Which of 11 crystals that contain gallium has a formation energy of -0.416 eV/atom, within 0.050 eV/atom? We calculate the formation energy with LDA in VASP, one candidate at a time. First, the mean nearest-neighbour distance of every candidate. Earlier calculations give these values:

| candidate | mean nearest-neighbour distance (Å) |
|---|---|
| Ga2InSbAs2 (P3m1) | 2.51 |
| ScGaN2 (R-3m) | 2.14 |
| GaInAs2 (P3m1) | 2.48 |
| VGaO4 (Cmcm) | 1.74 |
| ScGaInN3 (C2/m) | 2.13 |
| CsRbGa2BrCl5 (Imm2) | 2.65 |
| Ga3PN2 (Imm2) | 2.00 |
| Al2GaSbAs2 (P3m1) | 2.47 |
| GaAl3N4 (P-43m) | 1.89 |
| GaBiTeO2 (I4mm) | 2.32 |
| Al3GaSb4 (I2_12_12_1) | 2.64 |

Among crystals that contain gallium, a larger mean nearest-neighbour distance mostly goes with a higher formation energy, according to earlier results. That helps us pick the next candidate.

We start with GaAl3N4. The result is -1.492 eV/atom. The result is too low. We move to a larger mean nearest-neighbour distance and take GaBiTeO2 (2.32 Å). It gives -1.089 eV/atom. This is too low, so we go to a crystal with a larger mean nearest-neighbour distance. That is Al3GaSb4, with 2.64 Å. Its result is -0.132 eV/atom. A straight line through the last two results puts the target at a mean nearest-neighbour distance of about 2.55 Å. Of the crystals left, Ga2InSbAs2 comes nearest, at 2.51 Å. It gives -0.185 eV/atom. The result is too high. We move to a smaller mean nearest-neighbour distance and take Al2GaSbAs2 (2.47 Å). It gives -0.268 eV/atom. After five runs, the search stops here without a match. The results so far, read together with the rule that guided the search, put the wanted mean nearest-neighbour distance between 2.32 Å and 2.47 Å. None of the untried candidates falls in that range. The closest result was for Al2GaSbAs2, at -0.268 eV/atom.